### Minimum direct gap of MgCdSeS (P3m1) as a function of strain along [11-20] under uniaxial stress

Target: minimum direct gap of MgCdSeS (P3m1) equal to 3.06 eV (tolerance 0.01 eV). Varied: strain along [11-20] under uniaxial stress. Method: GLLB-SC, GPAW. Input structures: relaxed with PBEsol. No runs are provided outside the set 0, +1.2, +2.4 and +3.6 %.

The first run, at 0 %, gives 3.25 eV.

After the first run, at a boundary setting, the value exceeded the target. The search continues on the one remaining side with +2.4 %, which yields 3.13 eV.

From the last two points, a straight line predicts the target at about +3.8 %. Running at +3.6 %, the nearest available value, gives 3.07 eV.

The result matches 3.06 eV within the tolerance. The search ends after three runs.